Task: pick out, from 10 crystals that contain silver, one with a maximum zone-centre phonon frequency without LO shift of 232.4 cm⁻¹ (within 6.0 cm⁻¹). The maximum zone-centre phonon frequency without LO shift comes from PBE+D3(BJ) runs in CP2K, one crystal per run.

We start from the mean atomic mass, which is known for all candidates:

```
candidate      structure  mean atomic mass (u)
AgSe         zinc blende                  93.4
RbAgCl2            P-3m1                  66.1
InAg3         Cu3Au type                 109.6
AgS          zinc blende                  70.0
Cs2InAgBr6         Fm-3m                  96.8
AgCl           rock salt                  71.7
AgTe         zinc blende                 117.7
AgAsS2              R-3m                  61.7
LiAgS       half-Heusler                  49.0
Ag2HgGe            F-43m                 122.2
```

Earlier work on crystals that contain silver helps here. In those crystals, the maximum zone-centre phonon frequency without LO shift mostly falls as the mean atomic mass rises. So we pick candidates accordingly.

The first candidate is Ag2HgGe. Its maximum zone-centre phonon frequency without LO shift comes out at 115.3 cm⁻¹. That is too low. So we pick a crystal with a lower mean atomic mass: AgS, whose mean atomic mass is 70.0 u. It gives 228.9 cm⁻¹. That matches 232.4 cm⁻¹. The search ends after two runs.